## Which pressure gives Re3B (Cmcm) the right volume per atom

Here we're looking for the pressure that gives Re3B (Cmcm) a volume per atom of 12.40 Å³, within 0.02 Å³. The calculations are done with PBE in VASP 6.6.1. The runs are limited to 0, 4, 8 and 12 GPa, with nothing in between.

First try: 8 GPa, which gives 12.28 Å³. The value so far is too low, and we know that pressure lowers the volume per atom. That points us to 0 GPa, which gives 12.53 Å³.

From a straight line through the last two runs, the target should be around 4.2 GPa. We run at 4 GPa, the nearest available setting, and get 12.40 Å³. This result meets the target within the tolerance, and with three runs made, we're finished.

Here are all the runs from above, in the order we did them.

| pressure (GPa) | volume per atom (Å³) |
|---|---|
| 8 | 12.28 |
| 0 | 12.53 |
| 4 | 12.40 |